The task is to identify which of 12 crystals that contain silicon reaches a density of 3.5 g/cm³ within 0.2 g/cm³. Calculations with revTPSS in VASP 6.6.1 treat one candidate at a time.

The candidates and their known mean atomic mass are listed in the table below.

```
candidate,structure,mean atomic mass (u)
BeSiAs2,R3m,47
Co3NiSi8,I4/mmm,38
RuSi,CsCl type,65
SnSiO4,Pmmm,35
Ta2NbSi6,C222,69
HfSiO4,Cmmm,45
SiGe4,I-4m2,64
SiGe3,R3m,61
Mg2SiO4,spinel,20
TiSi3O8,C2/m,22
YRh2Si2,I4/mmm,70
SiO2,P3_221,20
```

Among crystals that contain silicon, a higher mean atomic mass mostly goes with a higher density, according to earlier results. The search makes use of this. First, BeSiAs2 is calculated, giving a density of 4.1 g/cm³. Because the result is too high, Co3NiSi8 is calculated next. Its mean atomic mass of 38 u is lower, and it yields 5.1 g/cm³. The calculation for Co3NiSi8 did not bring the result closer to the target, which shows that factors other than the mean atomic mass play a part. The search goes on. To bring the value down, the next candidate is TiSi3O8, with a lower mean atomic mass of 22 u. Its result is 4.2 g/cm³. Too high a value calls for a lower mean atomic mass, so Mg2SiO4 (20 u) follows. It gives 3.5 g/cm³. This crystal fulfils the condition, which concludes the search.